We search for the strain along [0001] under uniaxial stress that brings the density of Co3Ge2 (P-6m2) to 8.52 g/cm³. The tolerance is 0.01 g/cm³. All runs use PBEsol in VASP 6.6.1. Runs are possible only at -1.5, -0.75, 0, +0.75 and +1.5 %.

The search begins with a run at 0 %, which gives 8.59 g/cm³. The current value is too high. The next setting follows from physics, because stretching a crystal usually lowers its density. We choose +1.5 %. It yields 8.52 g/cm³. This result meets the target. The search stops after two runs.